This part looks for a crystal among 13 crystals that contain oxygen whose band gap is 2.5 eV, with a tolerance of 0.2 eV. Candidates are calculated one after the other with LDA, using the unnamed plane-wave code.

The table below lists the known mean atomic mass for each of the candidates.

```json
[
  {"candidate": "SrWO4", "structure": "I4_1/a", "mean atomic mass (u)": 56},
  {"candidate": "SrHfO3", "structure": "P4mm", "mean atomic mass (u)": 63},
  {"candidate": "BaTiO3", "structure": "Amm2", "mean atomic mass (u)": 47},
  {"candidate": "Nb2O5", "structure": "C2/c", "mean atomic mass (u)": 38},
  {"candidate": "BeSO4", "structure": "I-4", "mean atomic mass (u)": 18},
  {"candidate": "SiO2", "structure": "Cmcm", "mean atomic mass (u)": 20},
  {"candidate": "In2CdO4", "structure": "spinel", "mean atomic mass (u)": 58},
  {"candidate": "LaZnSbO", "structure": "P4/nmm", "mean atomic mass (u)": 86},
  {"candidate": "PbO", "structure": "Pbcm", "mean atomic mass (u)": 112},
  {"candidate": "TeO2", "structure": "Pbca", "mean atomic mass (u)": 53},
  {"candidate": "BaO", "structure": "rock salt", "mean atomic mass (u)": 77},
  {"candidate": "KCdCO3F", "structure": "P-6m2", "mean atomic mass (u)": 33},
  {"candidate": "SrHfO3", "structure": "I4/mcm", "mean atomic mass (u)": 63}
]
```

Earlier results for crystals that contain oxygen show that those with a higher mean atomic mass mostly have a lower value of the band gap. This was used to guide the choice of candidates.

The search starts with LaZnSbO, which gives 0.0 eV. Since the result is below the target, a crystal with a lower mean atomic mass is chosen next. This is TeO2, whose mean atomic mass is 53 u, and it gives 2.0 eV. A straight line through the two latest results points to a mean atomic mass near 45 u. The remaining candidate closest to this is BaTiO3 (47 u). The calculation yields 2.0 eV. The value is too low. The next choice is therefore Nb2O5, which has a lower mean atomic mass of 38 u, and its result is 2.6 eV. This is within the tolerance of the target, so this crystal is the one that was looked for.